Which biaxial strain in the (001) plane gives HfO2 (P4_2/nmc) the wanted volume per atom

The aim is to find the biaxial strain in the (001) plane at which HfO2 (P4_2/nmc) has a volume per atom of 10.703 Å³, to within 0.010 Å³. Calculations use PBEsol in VASP 6.6.1. The setting can take the values -1.5, -1, -0.5 and 0 %, and runs at intermediate settings are not possible.

Starting from 0 %, the calculation returns 10.790 Å³. Setting −1 % is tried next and gives 10.623 Å³. The choice follows from the last result being too high, since stretching a crystal usually gives it more volume. A straight line through the last two runs reaches the target at about −0.52 %. The nearest available setting is −0.5 %, which gives 10.707 Å³. This is within the tolerance, so the search stops here.